Using LDA in VASP 6.6.1, we look for the biaxial strain in the (001) plane at which AlGa5AsP5 (Cm) has a minimum direct gap of 0.870 eV, give or take 0.006 eV. The available settings are -1, -0.5, 0, +0.5 and +1 %. Calculations at any other setting cannot be requested.

The search begins with a run at 0 %, which gives 0.908 eV.

The value is too high. With only one run we cannot tell the direction, so we try −1 % next and get 0.857 eV.

Since the results at −1 % and 0 % bracket the target, we try −0.5 %, which lies between them, and get 0.888 eV.

No available setting meets the tolerance. The neighbouring settings −1 % and −0.5 % bracket the target of 0.870 eV, yet both miss it. Of these, −1 % comes closest with 0.857 eV. Interpolating linearly between their results puts the target at about −0.79 %.